Target: a Fermi velocity of 3.868 ×10⁵ m/s for TiCu (P4/nmm), with a tolerance of 0.005 ×10⁵ m/s. We vary the strain along [110] under uniaxial stress and calculate each case with WC in GPAW. The crystal structures were relaxed beforehand with r2SCAN, a different method from the one used here. Any run has to use one of -1.5, -0.75, 0, +0.75 and +1.5 %. Settings in between are not available.

The first run, at 0 %, gives 3.838 ×10⁵ m/s. That is too low. One run does not tell us which way to go, so we try +1.5 % next and get 3.761 ×10⁵ m/s. From the last two runs, a straight line gives about -0.58 %. Closest available is -0.75 %, which gives 3.856 ×10⁵ m/s. We moved toward the target but not far enough. The next run, at -1.5 %, gives 3.882 ×10⁵ m/s. So the search ends without a match. -1.5 % and -0.75 % are adjacent settings that bracket 3.868 ×10⁵ m/s, but neither is close enough. Of the two, -0.75 % is closer, giving 3.856 ×10⁵ m/s. A linear estimate puts the crossing at about -1.10 %.